# Biaxial strain in the (001) plane needed for a target in-plane stress in VWSi2Ge2 (P4/mmm)

Target: an in-plane stress of 5.24 GPa for VWSi2Ge2 (P4/mmm), within 0.70 GPa. Setting varied: biaxial strain in the (001) plane. Method: optB86b-vdW in VASP. Values are available at -2, -1, +1 and +2 %. Other settings have no entries.

Run 1 is at -1 %. The result is -3.98 GPa.

The value so far is too low. Since more stretching needs more tensile stress, the next run uses +2 %. It gives 7.11 GPa.

Since the target lies between the runs at -1 % and +2 %, we try +1 %. The result is 3.70 GPa.

No setting meets the target. +1 % and +2 % are neighbours, and the target of 5.24 GPa lies between their results. Neither result is within the tolerance. The closest is +1 %, with 3.70 GPa. A straight line between the two results reaches 5.24 GPa at about +1.5 %.